## A wanted electron affinity among sheets that contain phosphorus

We look for an electron affinity of 4.370 eV, within 0.030 eV, among 12 sheets that contain phosphorus. Each candidate is calculated in turn with rev-vdW-DF2 in Quantum ESPRESSO.

The table below collects the band gap for every candidate, as found in earlier calculations.

```json
[
  {"candidate": "CdPTe3", "form": "single layer", "band gap (eV)": 0.72},
  {"candidate": "AgBiP2Se6", "form": "2 layers", "band gap (eV)": 1.27},
  {"candidate": "PbPTe3", "form": "2 layers", "band gap (eV)": 0.89},
  {"candidate": "CdPSe3", "form": "single layer", "band gap (eV)": 1.29},
  {"candidate": "BP", "form": "single layer", "band gap (eV)": 0.92},
  {"candidate": "SnPHO3", "form": "2 layers", "band gap (eV)": 3.68},
  {"candidate": "FePTe3", "form": "single layer", "band gap (eV)": 0.00},
  {"candidate": "Ge2PBr", "form": "2 layers", "band gap (eV)": 1.18},
  {"candidate": "CdSnP2S6", "form": "single layer", "band gap (eV)": 1.93},
  {"candidate": "B3P2N", "form": "2 layers", "band gap (eV)": 0.36},
  {"candidate": "GePbPBr", "form": "single layer", "band gap (eV)": 0.77},
  {"candidate": "AlPN2", "form": "2 layers", "band gap (eV)": 1.51}
]
```

Among sheets that contain phosphorus, a larger band gap has mostly gone with a smaller electron affinity in earlier results. The search uses this to pick candidates. First calculated: CdPTe3, giving 4.577 eV. Too high, so a larger band gap is wanted next. BP, with 0.92 eV, gives 4.319 eV. Too low, so a smaller band gap is wanted next. PbPTe3, with 0.89 eV, gives 4.353 eV. Since this lies within the tolerance, the search ends with this crystal.